The question considered here is which pressure gives YAlInN3 (Imm2) a lattice parameter c of 9.49 Å, to within 0.01 Å. It is answered with PET-OMAD-S calculations carried out in UPET. The set of settings at which calculations were possible is limited to 0, 4, 8 and 16 GPa.

Calculated at 0 GPa, the value is 9.54 Å. The value obtained so far is too high. Since pressure usually shortens the lattice parameters, the next run uses 8 GPa, which gives 9.43 Å. A straight line through the preceding two runs meets the target at approximately 3.6 GPa. Since 4 GPa is the nearest setting available, the calculation is made there, giving 9.49 Å. This lies within the tolerance around the target of 9.49 Å, and the search ends after three runs.

The runs described above are collected in the following table, in the order in which they were carried out.

| pressure (GPa) | c (Å) |
|---|---|
| 0 | 9.54 |
| 8 | 9.43 |
| 4 | 9.49 |